Finding the pressure at which BaZrO3 (cubic perovskite) reaches a target volume per atom

The aim here is to find the pressure at which the volume per atom of BaZrO3 (cubic perovskite) equals 14.1 Å³ to within 0.1 Å³. The calculations use PBEsol as implemented in the unnamed plane-wave code. Calculations are available only at -2, -1, 0, 3, 7, 15, 30 and 50 GPa.

The first run, at 3 GPa, gives 14.4 Å³. So far the value is too high. It is known that pressure lowers the volume per atom. The next run accordingly used 7 GPa and obtained 14.1 Å³. The value falls within the tolerance, which ends the search after two runs.